## Search among crystals of space group Cmcm for a given band gap

Target: a band gap of 0.9 eV, within 0.2 eV, among 11 crystals of space group Cmcm. Each candidate is calculated in turn with LAK in VASP. Structural relaxation preceded these calculations and was done with PBE.

The mean atomic mass of each candidate is already known:

| candidate | mean atomic mass (u) |
|---|---|
| ZrCu | 77.39 |
| MgHf2O5 | 57.66 |
| MgZr2O5 | 35.84 |
| Ge | 72.63 |
| NaBF4 | 18.30 |
| MgTi2O5 | 25.00 |
| KZrCuS3 | 48.34 |
| ZnSn2O5 | 47.85 |
| LaMnSi2 | 62.50 |
| AgBF4 | 32.45 |
| CsInCl2 | 79.66 |

The choice is guided by earlier results for crystals of space group Cmcm: where the mean atomic mass is higher, the band gap is mostly smaller. First, ZnSn2O5 is calculated: 1.5 eV. The result is too high. Next is KZrCuS3, whose mean atomic mass is higher (48.34 u), giving 0.9 eV. This crystal satisfies the target within tolerance and is the one sought.